Among 12 crystals of space group R3m that contain oxygen, which one has a band gap of 2.6 eV, within 0.1 eV? To answer this, we calculate the band gap with LDA in FLEUR, one candidate after another. Before these calculations, all structures were relaxed with PBEsol. Below, the candidates appear with their known mean atomic mass.

```
candidate  mean atomic mass (u)
LiCoSeO                   40.21
Al2O3                     20.39
MgAlInO4                  32.87
AlInCdO4                  45.46
HfTiCO                    63.59
ZrGe2SnO6                 45.12
InCuO3                    45.27
ZnAlInO4                  38.74
BaTiO3                    46.64
InGaZnO4                  44.85
BaSrTi2O6                 41.67
Zn3GaInO6                 43.33
```

For crystals of space group R3m that contain oxygen, earlier results indicate that the mean atomic mass and the band gap tend to move in opposite directions. This informs which candidate to try.

The starting candidate is BaSrTi2O6. The value obtained is 2.1 eV.

Too low. We move to a lower mean atomic mass and select ZnAlInO4, with 38.74 u. There the value is 1.9 eV.

Against expectation, ZnAlInO4 moved away from the target. The mean atomic mass is a useful guide, but not a complete one. We proceed. Since the value falls short, we look for a lower mean atomic mass and choose MgAlInO4, with 32.87 u. Its result is 2.6 eV.

With this result the target is met. The search ends here.